## Determination of the biaxial strain in the (0001) plane that gives ScGa2InO6 (P3m1) a specified density

To establish the biaxial strain in the (0001) plane that gives ScGa2InO6 (P3m1) a density of 5.54 g/cm³, within 0.01 g/cm³, a series of PET-OMat-S+D3(BJ) calculations is run in UPET. Calculations are available only at -0.5, 0, +0.5 and +1 %.

The search begins at 0 %, where the result is 5.57 g/cm³. So far the result is too high. It is known that stretching a crystal usually lowers its density. The search therefore moves to +0.5 %, and the result there is 5.54 g/cm³. This satisfies the tolerance. The search therefore ends, having required two runs in total.